For Al2Ru (Fddd), the aim is to find the biaxial strain in the (001) plane at which the minimum optical phonon frequency comes to 125.19 cm⁻¹, within 0.70 cm⁻¹, using PET-MAD-S 1.6 calculations in UPET. Within this work, runs are possible at -3, -2, -1 and 0 % and at no other settings.

First, −1 % is tried, giving 127.88 cm⁻¹. The value is too high. Which way to move is not yet known from one run, so 0 % is tried next and gives 125.51 cm⁻¹. With this value inside the tolerance, the search is complete after two runs.